We want the share of Cl replaced by Br that brings the volume per atom of K2WCl6 (Fm-3m) to 28.37 Å³, with a tolerance of 0.30 Å³. To find it, we run calculations with SevenNet-l3i5 in SevenNet at several settings. For this exercise, a calculation can be done at 0, 33.3, 50, 83.3 and 100 %, but not in between or beyond these values.

As a starting point we take 100 %, which gives 33.52 Å³. We began at one end of the range and got a value above the target. The search can only continue in one direction now. Trying 50 % gives 31.09 Å³. That step helped but fell short. Going on to 0 % gives 28.36 Å³. So 0 % is our answer, with 28.36 Å³. We reached it in three runs.